This section shows how to search a set of 12 films with (110) faces for a minimum direct gap of 2.29 eV, within 0.20 eV. The minimum direct gap of each candidate is calculated in turn with PBEsol in the unnamed plane-wave code.

We start from earlier calculations, which provide the mean nearest-neighbour distance of each candidate. The following table summarizes them.

```
candidate,crystal structure,film,mean nearest-neighbour distance (Å)
Mg3ZnO4(110),P4/mmm,10.6 Å,2.10
InP(110),zinc blende,16.6 Å,2.53
CdSiBi2(110),I-42d,4.6 Å,2.65
ZnMoO4(110),P2/c,10.8 Å,1.82
Ca2Ge3O8(110),C2/m,10.3 Å,1.89
ThSiO4(110),I4_1/amd,5.0 Å,1.76
MgF2(110),rutile,9.8 Å,1.95
CdGeAs2(110),–,"8 Å, As at the surface",2.46
ZnCN2(110),I-42d,12.4 Å,1.40
BaTiS4(110),C2/c,12.7 Å,2.31
SrPbF4(110),–,"8 Å, Pb at the surface",2.40
KNaSe(110),half-Heusler,12.9 Å,3.03
```

It helps to know a trend seen in earlier results for films with (110) faces: a larger mean nearest-neighbour distance usually comes with a smaller minimum direct gap. We rely on this trend when picking candidates.

For the first run we choose CdGeAs2(110), and obtain 0.80 eV.

We are below the target, so we look for a smaller mean nearest-neighbour distance. The choice falls on Mg3ZnO4(110), with 2.10 Å, which gives 2.90 eV.

A linear estimate from the last two results suggests a mean nearest-neighbour distance of roughly 2.20 Å. Among those left, BaTiS4(110) is the nearest, at 2.31 Å. Its result is 1.31 eV.

At this point the search has no crystal to propose. With 2.29 eV as the goal, the results so far and the rule we followed indicate a mean nearest-neighbour distance between 2.10 Å and 2.31 Å for the wanted crystal. None of the remaining candidates has a value in that range. For reference, the closest result was that of Mg3ZnO4(110), at 2.90 eV.